The question considered here is the biaxial strain in the (001) plane at which Al2B3N5 (Cm) attains a volume per atom of 8.67 Å³, with a tolerance of 0.03 Å³. Calculations with PET-OMat-S, carried out in UPET, are used to answer it. Calculations are available only at -4.5, -3, -1.5 and 0 %.

The first run, at 0 %, gives 8.91 Å³. So far the result is too high. It is known that stretching a crystal usually gives it more volume. The search therefore moves to −3 %, and the result there is 8.44 Å³. A straight line through the last two runs reaches the target at about −1.5 %. The nearest available setting lies at −1.5 %, where the result is 8.68 Å³. The result meets the target of 8.67 Å³ within the tolerance, so the search stops after three runs.